The task is to find which of 10 crystals of space group Pmn2_1 that contain oxygen has a band gap of 4.29 eV, within 0.20 eV. The band gap is calculated for one candidate at a time, with HSE06@PBE in GPAW 26.7.0. The crystal structures had been relaxed with PBE before these calculations. Each candidate appears below with its known mean atomic mass.

| candidate | mean atomic mass (u) |
|---|---|
| SnSiO4 | 35 |
| ZrSnO4 | 46 |
| GaHO2 | 26 |
| YHO2 | 30 |
| InHO2 | 37 |
| HfMoO5 | 51 |
| TaNbO5 | 51 |
| AlHO2 | 15 |
| HfWO5 | 63 |
| ZnBeO2 | 27 |

Within crystals of space group Pmn2_1 that contain oxygen, the band gap is mostly smaller where the mean atomic mass is higher. This rule from earlier results directs the search. HfMoO5 is calculated first. It gives 2.44 eV. The target is higher than this. A lower mean atomic mass is needed. InHO2, with 37 u, yields 3.21 eV. A straight line through the last two results puts the target at a mean atomic mass of about 17 u. Among the remaining candidates, AlHO2 comes nearest, at 15 u. It gives 7.52 eV. A linear estimate from the last two results gives a mean atomic mass of about 31 u. The closest remaining candidate is YHO2, with 30 u. Its result is 6.42 eV. The result is too high. So the search turns to a higher mean atomic mass. The choice is SnSiO4, at 35 u. Its result is 3.54 eV. The search ends without a match. The results so far place the wanted mean atomic mass between 30 u and 35 u. None of the untried candidates has a mean atomic mass in that range. The closest result is that of SnSiO4, at 3.54 eV. The search used five runs in total.